We want the pressure at which Ga2TeS (P4/mmm) has a lattice parameter a of 3.8917 Å, give or take 0.0040 Å. To find it we run PET-OMAD-S calculations with UPET. Now, runs can be done at 0, 1, 2, 3 and 4 GPa, but not at any other setting.

Beginning at 0 GPa, the result is 3.9310 Å. The value so far is too high, and since pressure usually shortens the lattice parameters, the next setting to try is 2 GPa, which gives 3.8907 Å. That is within the tolerance of the target, so the search stops here. For exactly 3.8917 Å, interpolation between the runs gives about 1.95 GPa.